Candidates: 10 crystals that contain copper. Target elastic constant C13 89.9 GPa ± 2.0 GPa. One calculation per candidate, PET-MAD-S 1.6, UPET.

From earlier calculations, formation energy is already available for each candidate:

| candidate | structure | formation energy (eV/atom) |
|---|---|---|
| AlCuAg | P3m1 | 0.0056 |
| MgCu2SnTe4 | I-4 | −0.3965 |
| CuPt2W | P4/mmm | −0.2845 |
| Cu4SbAs | P4mm | 0.0443 |
| YHfCu2Si4 | P4mm | −0.4641 |
| CuH2 | rutile | 0.2835 |
| Cu2HgPbS4 | I-42m | −0.3101 |
| Y4Zn2CuIr | R-3m | −0.5231 |
| Cu2PBr | R3m | −0.0587 |
| CdCuS2 | P3m1 | −0.4750 |

Among crystals that contain copper, those with a higher formation energy have mostly had a higher elastic constant C13 in earlier results, so the search uses formation energy as a guide.

1. The first candidate, YHfCu2Si4, gives 81.2 GPa.
2. Below target, so higher formation energy next: MgCu2SnTe4, formation energy −0.3965 eV/atom, gives 39.1 GPa.
3. Away from the target with MgCu2SnTe4, contrary to what formation energy suggested. Continuing the search. To bring the result up, AlCuAg is calculated next, with a higher formation energy of 0.0056 eV/atom. It gives 63.9 GPa.
4. This is too low, so the next candidate has a higher formation energy: CuH2, with 0.2835 eV/atom. It gives 89.2 GPa.

That meets the target of 89.9 GPa, so this crystal is the one looked for. Stopped after four runs.